Which of 12 films with (11-20) faces has a band gap of 2.7 eV, within 0.1 eV? The band gap is calculated with PBE in VASP, one candidate at a time. Before the search, the mean nearest-neighbour distance of each candidate is known from previous calculations, as listed below.

| candidate | crystal structure | film | mean nearest-neighbour distance (Å) |
|---|---|---|---|
| Zn2CdO3(11-20) | P3m1 | 6.7 Å | 1.965 |
| Ga3Sb2As(11-20) | P3m1 | 8.6 Å | 2.577 |
| TiZnO3(11-20) | R3c | 5.1 Å | 1.864 |
| TaNbMo3(11-20) | R3m | 9.1 Å | 2.680 |
| InNiAuSn(11-20) | P3m1 | 8.4 Å | 2.599 |
| MgBeO2(11-20) | P3m1 | 7.6 Å | 1.681 |
| LuScBiSb(11-20) | R3m | 8.6 Å | 2.933 |
| SrIn2SbP(11-20) | P6_3mc | 6.6 Å | 2.742 |
| In2TeC(11-20) | R3m | 6.0 Å | 2.360 |
| Cd2AsCl(11-20) | P3m1 | 4.5 Å | 2.563 |
| LaLuO3(11-20) | – | 8 Å, La at the surface | 2.179 |
| Ag(11-20) | – | 7 Å, Ag at the surface | 2.835 |

For films with (11-20) faces, earlier results link mean nearest-neighbour distance and band gap: where the mean nearest-neighbour distance is larger, the band gap is mostly smaller. This trend guides the choice. The calculation for In2TeC(11-20), the first candidate, gives 0.3 eV. The result is too low. With a smaller mean nearest-neighbour distance of 1.681 Å, MgBeO2(11-20) is next and gives 3.4 eV. Joining the last two results by a straight line gives a mean nearest-neighbour distance of about 1.834 Å. Among those left, TiZnO3(11-20), at 1.864 Å, is nearest. Its result is 2.7 eV. This is the crystal sought. It was found after three runs.